For Hf3Ti2NbN6 (Amm2), we look for the strain along [100] under uniaxial stress at which the mean nearest-neighbour distance equals 2.139 Å within a tolerance of 0.001 Å. The answer is found by running PBEsol calculations in SIESTA at several settings. Runs can be carried out at 0, +1.5, +3 and +4.5 % and at no other settings.

At +1.5 %, the starting point, the calculation yields 2.146 Å. The value is above the target. Since one run alone does not tell in which direction to go, a second one follows at +3 %, giving 2.143 Å.

A straight line through the last two runs reaches the target at about +5.0 %. The nearest available setting is +4.5 %, and the run there gives 2.139 Å. This meets the target of 2.139 Å within the tolerance, and the search stopped after three runs in total.